## Finding a given elastic constant C11 among crystals of three elements

Which of 13 crystals of three elements has an elastic constant C11 of 58.12 GPa, within 10.00 GPa? I calculated the elastic constant C11 for one candidate at a time, using SevenNet-l3i5 in SevenNet.

Below is the volume per atom of each candidate, taken from earlier calculations.

```
candidate	structure	volume per atom (Å³)
In2CO	P3m1	16.82
TaGe3Sn4	P3m1	29.57
BaTaO3	cubic perovskite	14.09
ScVZn2	P4/mmm	16.14
Mn3Co3Sn2	P4mm	13.51
Ni2RuGe	Heusler	12.69
HfTaF6	Fm-3m	18.20
Ti2CuPt	P4/mmm	15.22
Lu4Ti3O12	R-3	11.31
ScInO3	P3m1	12.25
ZrMoS8	P422	19.74
Ti3InO6	R3	11.59
AlMoN2	P3m1	11.54
```

In earlier results for crystals of three elements, the elastic constant C11 was mostly lower where the volume per atom was larger. I took this as the guide for the search. First candidate: BaTaO3, giving 338.50 GPa. Too high. I moved to a larger volume per atom with TaGe3Sn4 (29.57 Å³), which gives 53.91 GPa. The target is met by TaGe3Sn4, with 53.91 GPa, after two runs in total.